From a set of 11 films with (11-20) faces, a crystal with an ionisation energy of 5.918 eV, allowing a deviation of 0.040 eV, is to be found. Each candidate is calculated individually in VASP 6.6.1 at the HSEsol level. The geometries are those obtained from an earlier relaxation with r2SCAN. The following table lists the band gap of every candidate, as known from earlier calculations.

```
candidate,crystal structure,film,band gap (eV)
AlGeP(11-20),P3m1,7.8 Å,1.02
InAs(11-20),wurtzite,10.7 Å,1.39
Si3Sn(11-20),P3m1,"8.0 Å, H-capped",2.09
AlGa2In2P5(11-20),R3m,7.9 Å,1.97
Si2Ge(11-20),P3m1,"7.8 Å, H-capped",1.81
AlInAs2(11-20),P3m1,8.3 Å,2.11
Ga2AsP(11-20),R3m,3.9 Å,2.42
Si2Ge2SnC(11-20),P3m1,3.8 Å,1.18
InN(11-20),wurtzite,3.6 Å,1.95
AlBN2(11-20),P3m1,5.7 Å,3.58
Cd2HgTeS2(11-20),P3m1,4.3 Å,2.57
```

The choice of candidates is guided by earlier results for films with (11-20) faces, in which a larger band gap mostly goes with a higher ionisation energy.

A first calculation is made for Si3Sn(11-20), yielding 5.152 eV. A larger band gap is sought in the next candidate because the last result lies below the target. This leads to AlBN2(11-20), with 3.58 eV, which gives 5.940 eV. The target is thereby met within the tolerance, and this crystal is taken as the one looked for.